Calculations with PET-OMat-S+D3(BJ) in UPET were used to find the pressure that brought the density of CsK2Sb (Heusler) to 3.9 g/cm³, within 0.1 g/cm³. Runs were possible only at 0, 1.5, 3, 4.5 and 6 GPa.

A first calculation at 0 GPa gave 3.5 g/cm³. Since the value was too low and pressure raises the density, the setting was moved to 3 GPa. That run gave 4.1 g/cm³. A linear estimate placed the target at about 2.0 GPa. The run was made at 1.5 GPa instead, as the nearest possible setting, and gave 3.8 g/cm³. The search ended here, since the result was inside the tolerance. Total: three runs.